# Which of the crystals that contain magnesium meets a target elastic constant C33

The task is to find which of 12 crystals that contain magnesium has an elastic constant C33 of 178 GPa, to within 7 GPa. Calculations with MACE-MPA-0 in MACE give the elastic constant C33 of one candidate at a time.

Previous calculations fix the formation energy of every candidate. The table below gathers these results.

| candidate | formation energy (eV/atom) |
|---|---|
| Mg3ZnO4 (R-3m) | -2.4840 |
| MgHfAl2O6 (P-3m1) | -3.0942 |
| LaMgNO (P4/mmm) | -1.7952 |
| MgZnCd2Sn4O12 (R3) | -1.7669 |
| MgTiO3 (R-3) | -3.1156 |
| MgZn3O4 (P3m1) | -1.8708 |
| MgZnSe2 (R-3m) | -0.8168 |
| Mg6Te5Se (P3m1) | -0.9499 |
| MgZnO2 (P-6m2) | -2.1472 |
| MgZnS2 (R3m) | -1.1021 |
| MgO (wurtzite) | -2.7620 |
| Mg2CuO3 (P-3m1) | -2.0101 |

For crystals that contain magnesium, earlier results link a higher formation energy to a lower elastic constant C33 in most cases, and the search relies on this link.

For the first candidate, Mg6Te5Se, the calculation gives 65 GPa.

To raise the result, the next candidate is MgZnO2, whose formation energy of -2.1472 eV/atom is lower. It gives 209 GPa.

A linear estimate calls for a formation energy of about -1.8894 eV/atom. The nearest candidate still untried is MgZn3O4, at -1.8708 eV/atom, and its result is 188 GPa.

The last two results, joined by a straight line, reach the target at a formation energy of about -1.7392 eV/atom. Next comes MgZnCd2Sn4O12, the closest left at -1.7669 eV/atom, which gives 175 GPa.

With this result, the search has found the crystal it looks for.